This search looks for the biaxial strain in the (001) plane that brings the mean nearest-neighbour distance of Tl2SnCl6 (Fm-3m) to 2.6502 Å within 0.0020 Å. All runs use PBEsol in the unnamed plane-wave code. Runs are possible only at the following settings: -3.6, -2.4, -1.2 and 0 %.

At 0 %, the first result is 2.6739 Å. The value so far is too high. Because stretching a crystal usually moves its atoms apart, the next run uses -2.4 %, which gives 2.6514 Å. The search is complete after two runs, since the value meets the tolerance.